Biaxial strain in the (100) plane as a means of setting the minimum direct gap of SnSiO4 (C2)

The aim is to find the biaxial strain in the (100) plane that brings the minimum direct gap of SnSiO4 (C2) to 2.484 eV with a tolerance of 0.010 eV. Calculations are carried out at the vdW-DF-cx level in SIESTA 5.4.2. Structural relaxation was carried out beforehand at the PBE level. Runs are available exclusively at -1.5, 0, +1.5 and +3 %, and no intermediate settings were examined.

The first calculation, at 0 %, gives 2.448 eV.

The value so far is below the target. To establish the direction of change, a second run is made at -1.5 %, returning 2.512 eV. Although the results for the adjacent settings -1.5 % and 0 % enclose the target of 2.484 eV, neither is sufficiently close. The search therefore ends without a match, the best result being 2.512 eV for -1.5 %. Interpolating linearly gives an estimate of roughly -0.8 %.